The question is at which share of Si replaced by Ge the density of SiO2 (P4_12_12) reaches 3.774 g/cm³, within 0.080 g/cm³. It is answered by PBEsol calculations in GPAW. The runs are restricted to 0, 25, 50, 75 and 100 %.

At 0 %, a value of 2.276 g/cm³ is found in the first run. Too low a value was returned by the first run, made at an extreme setting. This left settings on a single side, of which 50 % was taken next. It gave 3.151 g/cm³. About 86 % is obtained as a linear estimate from the last two runs. 75 % is the nearest setting available, and 3.541 g/cm³ is found there. The linear estimate from the last two runs is about 90 %. At 100 %, the closest setting available, 3.928 g/cm³ is obtained. No available setting gives a result within the tolerance. The target of 3.774 g/cm³ lies between the results for the neighbouring settings 75 % and 100 %, but neither result is close enough. The closest is 100 %, with 3.928 g/cm³. A straight line between the two results reaches 3.774 g/cm³ at about 90 %.